LDA calculations in VASP are used to find the share of Zn replaced by Be that gives ZnSe (zinc blende) a longitudinal speed of sound of 5.318 km/s. A result within 0.080 km/s counts as a match. Only 0, 25, 50, 75 and 100 % can be used as settings.

First run: 5.990 km/s at 100 %. The search began at the end of the range. That first value was too high. So the remaining settings all lie on one side. Next comes 50 %, which gives 5.100 km/s. The target is bracketed by 50 % and 100 %. A run at 75 %, inside that range, gives 5.487 km/s. The results for 50 % and 75 % lie on either side of 5.318 km/s. These two settings are neighbours, so nothing lies between them. Neither is close enough. 75 % comes closest, with 5.487 km/s. Interpolating in a straight line gives about 64 %.